The aim here is to find the pressure that gives TiNb4CN4 (R3m) a mean nearest-neighbour distance of 2.175 Å, within 0.001 Å. I ran the calculations with PBE in the unnamed code. Runs can be done at 0, 2.5, 5 and 7.5 GPa and at no other setting.

I began with a run at 0 GPa and got 2.181 Å. At this point the result was too high. It is known that pressure usually brings the atoms closer together, and that told me which side to search on. The next setting was 5 GPa, with a result of 2.170 Å. Drawing a straight line through the last two results, I expected the target near 2.7 GPa. The closest setting I could use was 2.5 GPa, which gave 2.175 Å. The value of 2.175 Å at 2.5 GPa is close enough to 2.175 Å. In total I needed three runs.